I searched 14 crystals with the Heusler structure for a volume per atom of 10.79 Å³, allowing 0.50 Å³ either way, calculating one candidate at a time with MACE-MPA-0 in MACE.

Here are the candidates with their mean atomic mass, which I had before the search.

| candidate | mean atomic mass (u) |
|---|---|
| TiPd2Sn | 95 |
| MnCo2Sb | 74 |
| Li2LuMg | 53 |
| TiBeCo2 | 44 |
| LiNi2Sn | 61 |
| Ni2HgGe | 98 |
| ZrAlCu2 | 61 |
| VAlNi2 | 49 |
| BeGaCo2 | 49 |
| AlNi2Mo | 60 |
| TiFe2C | 43 |
| Sr2AuAs | 112 |
| Li2TmIn | 74 |
| CaLi2Si | 21 |

I chose candidates using a trend from earlier results for crystals with the Heusler structure. Within this group, a higher mean atomic mass is mostly accompanied by a larger volume per atom. For the first candidate, VAlNi2, I obtained 12.14 Å³. Since the result was too high, the next candidate needed a lower mean atomic mass. I chose TiFe2C, with 43 u, and got 9.43 Å³. A linear estimate from the last two results points to a mean atomic mass of about 46 u. Among those left, TiBeCo2 with 44 u comes closest, and its result was 10.92 Å³. That matches the target of 10.79 Å³ within the tolerance, which makes this crystal the one sought. The search took three runs.